Target: a band gap of 1.52 eV for ScAlN2 (Pmmn), within 0.02 eV. I vary the thickness of a film with (010) faces and calculate with PBE, using FLEUR. Structural relaxation was done separately, with PBEsol. My choice is limited to 4.4, 6.5, 8.7 and 10.9 Å.

Starting point 8.7 Å. Result: 1.12 eV. Too low. One run does not show which way to go, so I try 6.5 Å. It gives 1.23 eV. The last step went the right way, only not far enough. At 4.4 Å the result is 1.51 eV. That meets the target of 1.52 eV, and I end the search.